Which of these 11 crystals of two elements reaches a minimum direct gap of 5.34 eV, to within 0.10 eV? To find out, we run SCAN calculations in VASP, one crystal after another. Here is the formation energy for each candidate, as found in earlier calculations.

```
candidate    structure  formation energy (eV/atom)
TlCl         CsCl type                     -1.1181
Si5Ge3            Cmm2                      0.0182
FeSe2             Pnnm                     -0.3797
AlP        zinc blende                     -0.7514
SrSe         rock salt                     -2.3428
Cs2O              R-3m                     -1.1619
SiO2          fluorite                     -1.7704
Ge3N4            I-43d                     -0.1208
HfO2          P4_2/nmc                     -3.8792
CdTe          wurtzite                     -0.4784
AlP           wurtzite                     -0.7467
```

For crystals of two elements, earlier calculations suggest that as formation energy rises, minimum direct gap tends to fall. The choice of the next candidate follows this trend.

The first candidate is Cs2O, and its minimum direct gap comes out at 1.83 eV. Too low, so we pick a candidate with a lower formation energy. HfO2 has -3.8792 eV/atom and gives 5.36 eV. That matches 5.34 eV within the tolerance, so this crystal is the one, found after two runs.